At what thickness of a film with (11-20) faces does MgBe2As2 (P-3m1) reach a minimum direct gap of 0.78 eV, within 0.06 eV? To find out, I run calculations with PBEsol in the unnamed code. Runs are possible only at the following settings: 3.8, 7.5, 11.3 and 15.1 Å.

The run at 15.1 Å comes out at 0.60 eV. The starting point was the extreme setting, and the value it produced was too low. Because no setting lies further out, the remaining candidates are all on one side. Running 11.3 Å gives 0.81 eV. This lies within the tolerance of the target, so the search ends here.